Among 11 crystals that contain ruthenium, we looked for a density of states near the Fermi level of 1.50 states/eV per atom, within 0.04 states/eV per atom. The density of states near the Fermi level was computed with PBEsol in VASP for one candidate at a time. The candidates and their mean nearest-neighbour distance, taken from earlier calculations, are given below.

```
candidate,structure,mean nearest-neighbour distance (Å)
Sr2TiRuO6,P4/mmm,2.10
AlRuBi2O6,Fm-3m,2.05
RuWP2,Pmn2_1,2.43
ZrRuPb2O6,Fm-3m,2.15
GaRu2,P6_3/mmc,2.51
CoNi2Ru3Si3,I-4m2,2.34
Pt3Ru,Cu3Au type,2.74
Al5Cu2IrRu,Pmm2,2.46
MgRu,P4/mmm,2.70
AlRuBi2O6,P4/mmm,2.05
Al2CoRu,I4/mmm,2.51
```

The choice of candidates followed a trend from earlier results for crystals that contain ruthenium. In these, the mean nearest-neighbour distance and the density of states near the Fermi level mostly rise together.

We began with Al2CoRu, which gives 0.51 states/eV per atom. To raise the result, we chose Pt3Ru, whose mean nearest-neighbour distance is larger (2.74 Å). This gives 1.48 states/eV per atom. The result lies within the tolerance. This crystal is the one sought for a target of 1.50 states/eV per atom, found after two runs.